**A crystal with the wanted minimum direct gap among crystals that contain phosphorus**

Which of these 11 crystals that contain phosphorus has a minimum direct gap of 1.70 eV, within 0.09 eV? I calculated the minimum direct gap one candidate at a time with HSE06@PBE in GPAW. All structures come from an earlier relaxation with PBEsol. Here is the known mean atomic mass for every candidate:

| candidate | structure | mean atomic mass (u) |
|---|---|---|
| In2PO5 | P-1 | 42.6 |
| Al4AsP3 | Pm | 34.5 |
| Al3SbAsP | Imm2 | 51.4 |
| MgGePN | P3m1 | 35.5 |
| LiInPI | R3m | 69.9 |
| Sr6SbPN2 | P4/mmm | 70.6 |
| GaBSbP | P3m1 | 58.3 |
| GaB2PN2 | P3m1 | 25.1 |
| AlGaAsP | P3m1 | 50.7 |
| B6PN5 | R3 | 13.8 |
| In6AsP5 | P3m1 | 76.6 |

Earlier results for crystals that contain phosphorus show that those with a higher mean atomic mass mostly have a smaller minimum direct gap. That guides which candidate to try. Candidate 1 is In2PO5, with a minimum direct gap of 3.57 eV. Too high. Going to a higher mean atomic mass, I picked In6AsP5 (76.6 u), which gives 1.01 eV. The last two results, joined by a straight line, point to a mean atomic mass of about 67.4 u. Among the candidates left, LiInPI is nearest, with 69.9 u, and gives 1.69 eV. That matches the target of 1.70 eV, and the search is done after three runs.